## Search over strain along [11-20] under uniaxial stress for the target density of YAgGe (P-62m)

The aim here is to find the strain along [11-20] under uniaxial stress at which YAgGe (P-62m) has a density of 7.103 g/cm³, to within 0.005 g/cm³. The runs were done with PBE in SIESTA 5.4.2. Bear in mind that we can only look at -3, -2, -1 and 0 %, since those are the settings for which runs can be done here.

At 0 %, the starting point, the result is 7.073 g/cm³. The value so far is too low. Since stretching a crystal usually lowers its density, the next setting to try is -2 %, which gives 7.141 g/cm³. A straight-line estimate through the last two runs lands at about -0.9 %. Since -1 % is the nearest available setting, that was run next, giving 7.105 g/cm³. That is close enough to the target of 7.103 g/cm³, and the search ends.